**Finding the share of Se replaced by Te at which Pt2SnSe4S2 (single layer) reaches a target lattice parameter b**

We look for the share of Se replaced by Te at which Pt2SnSe4S2 (single layer) has a lattice parameter b of 11.247 Å. A difference of 0.030 Å is allowed. The runs use r2SCAN in VASP. We can only run the calculation at 0, 25, 50, 75 and 100 %. No other settings are available.

Our first calculation is at 0 %. It yields 11.054 Å. The first run used the setting at one end of the range, and its result was too low. Only settings on one side remain. The next run uses 25 % and gives 11.186 Å. Still not there. We continue in the same direction to 75 %, which gives 11.458 Å. The runs at 25 % and 75 % bracket the target. The next run is at 50 %, in between. The result is 11.319 Å. No setting meets the target. The target of 11.247 Å lies between the results for 25 % and 50 %, which are neighbours. Neither result is within the tolerance. The closest is 25 %, with 11.186 Å. A straight line between the two results reaches 11.247 Å at about 36 %.